Finding the pressure at which Zr3HfO8 (C2/m) reaches a given density

The task is to determine at which pressure the density of Zr3HfO8 (C2/m) comes to 7.50 g/cm³ within 0.02 g/cm³. Each run is a PET-MAD-S 1.6 calculation in UPET. Runs are available only at 0, 4, 8 and 16 GPa, and no intermediate settings may be used.

At 0 GPa, the starting point, the result is 7.37 g/cm³. At this stage the value is too low. It is known that pressure raises the density, and so the setting 8 GPa should bring the value closer to the target. The run gives 7.60 g/cm³.

A straight line through the last two runs reaches the target at about 4.5 GPa. The nearest available setting is 4 GPa, and it gives 7.49 g/cm³. The result lies within the tolerance, and the search for 7.50 g/cm³ is complete after three runs.